Here, 9 crystals that contain boron are candidates. One of them should have an effective hole mass of 0.367 mₑ, within 0.030 mₑ. The candidates are calculated one by one with r2SCAN+D4, using the unnamed plane-wave code.

Values of band gap from earlier calculations are available for all candidates. They are shown here.

```json
[
  {"candidate": "B2PN", "structure": "P-6m2", "band gap (eV)": 0.56},
  {"candidate": "SiBPN4", "structure": "R3", "band gap (eV)": 4.81},
  {"candidate": "InAg2BS4", "structure": "I-4", "band gap (eV)": 1.50},
  {"candidate": "B2PN", "structure": "Pmn2_1", "band gap (eV)": 0.53},
  {"candidate": "B3P2N", "structure": "Cmc2_1", "band gap (eV)": 1.86},
  {"candidate": "B3PN2", "structure": "Cmc2_1", "band gap (eV)": 3.34},
  {"candidate": "B6P5N", "structure": "P31m", "band gap (eV)": 0.99},
  {"candidate": "Ga2BP3", "structure": "Imm2", "band gap (eV)": 1.03},
  {"candidate": "GaBAsN", "structure": "P-6m2", "band gap (eV)": 0.30}
]
```

For crystals that contain boron, earlier results indicate that band gap and effective hole mass mostly rise together. The candidates are chosen with this in mind.

The search begins with GaBAsN. It gives 0.112 mₑ. The value is too low. The next candidate, InAg2BS4, has a larger band gap (1.50 eV). For it, 0.770 mₑ is obtained. A linear estimate points to a band gap of about 0.77 eV. Among the remaining crystals, B2PN (P-6m2) is closest (0.56 eV). For it, 0.115 mₑ is found. A straight line through the last two results puts the target at a band gap of about 0.92 eV. Of the crystals left, B6P5N comes nearest, with 0.99 eV. It gives 0.366 mₑ. This is the crystal that was looked for, and the search ends.